The question was at which biaxial strain in the (001) plane the band gap of ScAl2InN4 (I-4) reaches 2.403 eV, within 0.008 eV. We answered it with PBE calculations in Quantum ESPRESSO. The possible settings were -1, 0, +1 and +2 %, and runs were restricted to these.

We started at 0 %, which gave 2.453 eV. Because the value was too high and one run gave no direction, we made a second run at +2 %. It came out at 2.303 eV. Following a straight line through the last two points, the target should be reached near +0.7 %. We used +1 %, the nearest available setting, and obtained 2.400 eV. The value was within the tolerance, so we stopped after three runs.